A screen of crystals that contain indium for a target band gap

Using G0W0@PBEsol in VASP, we went through 13 crystals that contain indium one candidate at a time, looking for one with a band gap of 2.2 eV, within 0.1 eV. We used structures that had previously been relaxed with PBEsol.

For guidance we list the known mean atomic mass of each candidate:

```
candidate   structure  mean atomic mass (u)
YScIn2N4         P3m1                  52.4
GaInAsP          P3m1                  72.6
Y2InN3          P-3m1                  55.8
InAlN2         Pmn2_1                  42.5
Al3InN4          P3m1                  31.5
Ga2InN3         P-3m1                  49.4
GaInN2           P3m1                  53.1
ScInCu2O4       P-3m1                  43.9
InBSbP           P3m1                  69.6
GaInAsP           R3m                  72.6
ScAlGaInO6         R3                  35.2
AlInCu2O4        P2/m                  41.6
GaInP2             Cm                  61.6
```

Earlier work on crystals that contain indium shows that their mean atomic mass and band gap mostly move in opposite directions: a higher mean atomic mass tends to mean a smaller band gap. This informs our choice. Calculating GaInP2 first, we find a band gap of 1.7 eV. To bring the result up, we pick a crystal with a lower mean atomic mass, namely Y2InN3 (55.8 u), and obtain 2.0 eV. A linear estimate from the two latest results points to a mean atomic mass around 51.9 u, and YScIn2N4 (52.4 u) is the nearest candidate still left. It gives 1.3 eV. Contrary to the rule of thumb, YScIn2N4 takes us further from the target. The mean atomic mass evidently does not decide everything, and the search goes on. Since the value is too low, the next candidate should have a lower mean atomic mass. We chose AlInCu2O4, with 41.6 u, and found 2.2 eV. This is within the tolerance of the target value, so this crystal is the one we were looking for, found after four runs.